Here the question was which of 10 crystals that contain lead reaches a Young's modulus of 24.2 GPa, to within 6.0 GPa. The candidates were done one after another with MACE-MPA-0 in MACE 0.3.16.

From earlier calculations, the formation energy of each candidate is already known:

\begin{tabular}{lr}
\hline
candidate & formation energy (eV/atom) \\
\hline
ScPb2AsO6 (P4/mmm) & -1.7961 \\
HfSi2PbO8 (I-4m2) & -2.5965 \\
La3Pb (Cu3Au type) & -0.3934 \\
Pb2SeS (P2\_1/m) & -0.5582 \\
Pb6SeS5 (P2/m) & -0.5472 \\
SrZr2PbO6 (Fm-3m) & -2.9479 \\
SnPbP2 (P2/c) & 0.0375 \\
GePb3C2 (P3m1) & 1.0947 \\
SnPb4Se5 (I4/mmm) & -0.5456 \\
BaSrHfPbO6 (P4\_2/mmc) & -2.6574 \\
\hline
\end{tabular}

For crystals that contain lead, earlier results suggest a trend: the formation energy and the Young's modulus tend to move in opposite directions, so those with a higher formation energy mostly have a lower Young's modulus. This guides which one to pick. I started with Pb6SeS5, which gives 62.4 GPa. This is more than the target, which points toward a higher formation energy. SnPbP2, with 0.0375 eV/atom, gives 26.9 GPa. This is close enough to the target of 24.2 GPa, so the search ends here, after two runs.